Using PBE in VASP, we will search for the biaxial strain in the (001) plane at which the strain normal to the plane of ZrNiSi2 (Pmn2_1) comes to 1.6 %, allowing a deviation of 0.1 %. Before you choose, check which settings are available. The calculations exist only for -1.6, -0.8, +0.8 and +1.6 %.

To begin, a run at -0.8 % yields 0.7 %. So far the value is too low. Since a crystal that is stretched in a plane usually gets thinner across it, the next setting should lie on the side this points to, so we try -1.6 %. It gives 1.6 %. This meets the target of 1.6 %: at -1.6 %, the result is 1.6 %, found after two runs in total.